A target effective hole mass among crystals of three elements

Among 10 crystals of three elements, which one has an effective hole mass of 0.333 mₑ? The tolerance is 0.030 mₑ. Candidates are calculated one after another with WC in FLEUR. The crystal structures were relaxed beforehand with r2SCAN. The minimum direct gap of each candidate is known from earlier calculations. The values are listed below.

```
candidate         structure  minimum direct gap (eV)
BeAl2C2               P-3m1                      2.9
Cd5HgS6                P3m1                      0.5
TiAl2Ru               F-43m                      0.5
TiInAu         half-Heusler                      0.7
K3I2Cl                P-3m1                      3.8
LaLuO3                 R-3c                      3.8
ScH2F                P4/mmm                      2.1
ScNiP          half-Heusler                      1.3
NbFeP          half-Heusler                      1.3
KGeI3      cubic perovskite                      0.4
```

Earlier results indicate a rule for crystals of three elements. Those with a larger minimum direct gap mostly show a larger effective hole mass. The search relies on this rule.

The search begins with KGeI3, which gives an effective hole mass of 0.037 mₑ. The target is higher than this result. A candidate with a larger minimum direct gap is therefore chosen. ScNiP, at 1.3 eV, gives 0.325 mₑ. This matches the target of 0.333 mₑ within the tolerance. It is the crystal that was sought.